### Searching crystals of two elements for a wanted minimum direct gap

Here we have 8 crystals of two elements, and we want the one whose minimum direct gap is 1.825 eV, give or take 0.100 eV. The minimum direct gap of each candidate gets calculated with PBEsol in Elk 10.4.9, one after the other. Before any of these calculations, the crystal structures had been relaxed with LDA, which is another method. For every candidate, we already know the mean atomic mass, listed here:

```
candidate    structure  mean atomic mass (u)
GaP               R-3m                    50
ZnTe       zinc blende                    96
ZrO2          P4_2/nmc                    41
InN          rock salt                    64
AgCl         rock salt                    72
GaN           wurtzite                    42
GaP        zinc blende                    50
AlN           wurtzite                    20
```

We can lean on earlier results here. For crystals of two elements, a higher mean atomic mass mostly comes with a smaller minimum direct gap.

We start with ZrO2, whose minimum direct gap comes out as 4.106 eV.

That is too high, so a crystal with a higher mean atomic mass comes next: ZnTe, with a mean atomic mass of 96 u. It gives 1.407 eV.

Below the target. Next is AgCl, whose mean atomic mass is lower at 72 u, giving 3.228 eV.

So this is where the search ends up after three runs. From the results so far and the rule we used to steer it, the crystal we want should have a mean atomic mass between 72 u and 96 u, with 1.825 eV as the goal. None of the candidates we haven't tried yet falls inside that range. The closest result was for ZnTe, at 1.407 eV.